Our question is which of 12 crystals of space group P-3m1 has a density of 7.8 g/cm³, allowing a tolerance of 0.3 g/cm³. We calculate the density with PBEsol in the unnamed code, one candidate after another. The table below gives the mean atomic mass of each candidate, a value we already know before the search begins.

```
candidate,mean atomic mass (u)
TlIr2Ge2,146.82
MgSc2HfO6,38.87
ScInW2O8,54.62
Y2S3,54.80
In2CuAg,100.26
SrCd2P2,74.88
GaAl3As4,56.29
Ba3HfSn2O9,64.79
TiAg,77.87
Hf4In2BO,121.30
Zr4In2BO,77.67
Cs5RbF6,72.00
```

We can let earlier results guide the search. Among crystals of space group P-3m1, those with a higher mean atomic mass have mostly also shown a higher density. For TlIr2Ge2, the first candidate, the result is 13.6 g/cm³. This is too high, so we next try a crystal with a lower mean atomic mass: TiAg, whose mean atomic mass is 77.87 u. It gives 7.7 g/cm³. This crystal therefore meets the target of 7.8 g/cm³ within the tolerance, and the search stops after two runs.